# Worked exercise: finding the pressure that gives AlAgSe2 (I-42d) a chosen band gap

Our target is a band gap of 1.822 eV for AlAgSe2 (I-42d), with a tolerance of 0.005 eV. The quantity to vary is the pressure. Calculations are done with r2SCAN in the unnamed plane-wave code. Only the settings 0, 0.5, 1, 1.5 and 2 GPa are available for the calculations.

Start with a run at 0 GPa. This gives 1.785 eV. A first result below the target at the outermost setting leaves only one direction open. The search therefore turns to 0.5 GPa and finds 1.811 eV. We keep going in the same direction, to 1 GPa. The value there is 1.836 eV. Look at the neighbouring settings 0.5 GPa and 1 GPa. Their results bracket 1.822 eV. Both miss the tolerance. The best available choice is 0.5 GPa, at 1.811 eV. Interpolating linearly gives an estimate of about 0.72 GPa.